The pressure is varied until the mean nearest-neighbour distance of AlBN2 (P3m1) equals 1.6413 Å to within 0.0020 Å. Each run is a calculation with MACE-MPA-0 in MACE. Calculations are available only at the following settings: 0, 5, 10 and 20 GPa.

At 0 GPa, the starting point, the calculation returns 1.6499 Å. At this stage the result is too high. It is known that pressure usually brings the atoms closer together. The search therefore moves to 5 GPa, where the calculated value is 1.6407 Å. The deviation from 1.6413 Å is within the tolerance. The search is therefore complete after two runs.